**Search among crystals of three elements for a wanted effective electron mass**

The search covers 12 crystals of three elements. Sought: an effective electron mass of 0.273 mₑ within 0.030 mₑ, calculated with GLLB-SC in GPAW 26.7.0, one candidate per run. The crystal structures were relaxed beforehand with PBE.

Minimum direct gap of each candidate, from earlier calculations:

| candidate | minimum direct gap (eV) |
|---|---|
| Li3PS4 (I-42m) | 4.92 |
| GePbCl4 (R-3m) | 5.33 |
| AlBAs2 (R3m) | 0.76 |
| Si7PbC8 (P3m1) | 1.04 |
| B6PN5 (Cm) | 2.83 |
| GaAlN2 (Cm) | 4.40 |
| HfSnO4 (P-42_1m) | 4.74 |
| MgZn5O6 (P3m1) | 2.63 |
| MgZnSe2 (P3m1) | 2.78 |
| Ta3NbO10 (Pmm2) | 4.51 |
| Cs2PtBr6 (Fm-3m) | 2.68 |
| BaZrO3 (I4/mcm) | 6.11 |

Earlier results for crystals of three elements show that a larger minimum direct gap mostly goes with a larger effective electron mass. This guides the choice of the next candidate.

First run on BaZrO3: 0.597 mₑ. Since the value is above the target, Ta3NbO10 follows, with its smaller minimum direct gap of 4.51 eV. It gives 0.756 mₑ. Ta3NbO10 does not follow the rule of thumb: its result is further from the target. Other factors besides the minimum direct gap play a part. Since the value is above the target, MgZn5O6 follows, with its smaller minimum direct gap of 2.63 eV. It gives 0.275 mₑ. This crystal is the one sought. Search complete.